At which biaxial strain in the plane normal to [001] does SnS2 (CdI2 type) reach a pressure of 3.01 GPa, within 0.40 GPa? Runs with PBEsol in the unnamed code answer this. The available settings are -4.92, -4.91, -2.67, +0.57 and +1.06 %, and no others can be run.

Run 1: −4.92 %, result 6.35 GPa. Current result: too high. Because stretching a crystal lowers the pressure in it, −2.67 % is the setting to try next. The run gives 3.10 GPa. The target is met within tolerance after two runs. No further runs.